Using GFN1-xTB in tblite, we looked for the biaxial strain in the (100) plane at which the strain normal to the plane of WSeS (Cm) comes to 0.27 %, allowing a deviation of 0.05 %. The available runs are restricted to -1.6, -0.8, +0.8 and +1.6 %, and intermediate settings were not computed.

Starting at +0.8 %, we obtain -0.25 %. It is known that a crystal that is stretched in a plane usually gets thinner across it. As the value so far is too low, the search turned to -1.6 %, where the result was 0.48 %. The last two runs, joined by a straight line, suggest roughly -0.91 %, and the nearest setting we could use, -0.8 %, yields 0.24 %. That is close enough to the target, 0.27 %, and the search stops here after three runs.